Which of 10 crystals that contain bismuth has a mean nearest-neighbour distance of 2.17 Å, to within 0.01 Å? We calculate the mean nearest-neighbour distance with HSE06 in VASP, one candidate at a time. The following table gives the mean atomic mass of all candidates, known before the search begins.

| candidate | structure | mean atomic mass (u) |
|---|---|---|
| Pb2Bi2O7 | Fd-3m | 85.85 |
| RuPb2BiO6 | Fm-3m | 82.04 |
| GaBiSeO6 | P312 | 50.41 |
| YCu3Bi2O6 | C2/m | 66.12 |
| Ca2RuBiO6 | Fm-3m | 48.62 |
| BaBiO3 | C2/m | 78.86 |
| GaBiSO6 | P312 | 45.20 |
| BiTe | rock salt | 168.29 |
| Sr2RuBiO6 | Fm-3m | 58.13 |
| Ba2RuBiO6 | Fm-3m | 68.07 |

For crystals that contain bismuth, earlier results suggest that mean atomic mass and mean nearest-neighbour distance mostly rise together. A candidate with a higher mean atomic mass is therefore likely to have a larger mean nearest-neighbour distance, and we choose accordingly.

The first candidate is Ba2RuBiO6, and its mean nearest-neighbour distance comes out as 2.19 Å. The value lies above the target. Moving to a lower mean atomic mass, we calculate Sr2RuBiO6, whose mean atomic mass is 58.13 u, and get 2.17 Å. That is close enough to the target of 2.17 Å, so this crystal is our answer.